Using SIESTA at the LDA+U level, we search for the pressure that brings the band gap of Cu2O (Pn-3m) to 0.786 eV within 0.008 eV. Prior to these calculations, the geometries were relaxed using PBEsol. Runs are available at 0, 3, 6 and 9 GPa and at no intermediate values.

Initially, at 3 GPa, the value is 0.845 eV. This is too high, and one run does not indicate the direction, so a second run at 6 GPa follows. It gives 0.900 eV.

Linear estimation from the last two points suggests about −0.2 GPa, so 0 GPa is run next, yielding 0.786 eV. The result agrees with the target of 0.786 eV within the tolerance, and the search is complete.